**Screening crystals that contain indium for a target band gap**

To find a crystal among 12 crystals that contain indium with a band gap of 1.19 eV, within 0.06 eV, the candidates were calculated one by one with PBEsol+D3(BJ), using SIESTA. Relaxation of the crystal structures had been carried out beforehand with PBEsol.

For all candidates, the mean atomic mass had already been established. It is listed below.

```
candidate	mean atomic mass (u)
In5Sb3AsP (R3m)	104.53
Al3InAs2P2 (I2_12_12_1)	50.94
GaIn2Sb3 (Cc)	110.77
Ga2InSb2P (I-4m2)	88.13
Al2GaIn2As5 (R3m)	72.79
Al2InSb3 (I-4m2)	89.01
Mg2Al3InO8 (Cm)	26.60
Al3Ga2InAs6 (P1)	65.40
In6SbP5 (Cm)	80.46
Al2InAs3 (I-4m2)	65.59
AlGa6InN8 (Cm)	42.01
GaIn3O6 (R3)	51.02
```

For crystals that contain indium, a higher mean atomic mass had mostly coincided with a smaller band gap in earlier results, so candidates were selected with this in mind.

First, GaIn2Sb3 was calculated, with a result of 0.00 eV.

The value fell short of the target, and Al2GaIn2As5, whose mean atomic mass of 72.79 u was lower, was calculated next. It gave 0.33 eV.

Since the result was too low, the next candidate was chosen with a lower mean atomic mass. This was Al3InAs2P2 (50.94 u), which gave 1.23 eV.

The search therefore ended with this crystal, which came within the tolerance of the target.